Using PET-OMat-S in UPET, we compute the longitudinal speed of sound of 14 crystals that contain tantalum one by one until a candidate reaches 4.32 km/s within 0.10 km/s. The table below gives the volume per atom of every candidate from earlier calculations.

| candidate | structure | volume per atom (Å³) |
|---|---|---|
| Ta3As5 | Pmmm | 17.206 |
| Zr2Ta3N5 | I4/mmm | 11.339 |
| TaNbAl10Pt4 | Cmmm | 15.515 |
| TaNbS8 | P422 | 18.638 |
| ZrTaNb2N4 | P4mm | 11.243 |
| Ta3Nb3W2 | Pmmm | 17.641 |
| HfTa2CrN4 | P3m1 | 12.979 |
| Na2TaO3 | C2/m | 12.050 |
| TaVCN | P4/mmm | 10.168 |
| ScTaO4 | I4_1md | 12.158 |
| Ta2NbWO8 | C2/m | 12.342 |
| TaMoN2 | P3m1 | 12.566 |
| Zr2TaNbC2N2 | Pm | 11.811 |
| TaC | WC type | 11.613 |

The choice of candidates follows a trend seen in earlier results for crystals that contain tantalum. In these, a larger volume per atom usually comes with a lower longitudinal speed of sound. We start with HfTa2CrN4 and obtain a longitudinal speed of sound of 5.04 km/s. A larger volume per atom should lower the result, so we calculate TaNbAl10Pt4, with 15.515 Å³, and find 4.82 km/s. The value exceeds the target. We therefore choose Ta3As5, whose volume per atom is larger at 17.206 Å³, and obtain 4.33 km/s. Ta3As5 meets the target with 4.33 km/s, after three runs.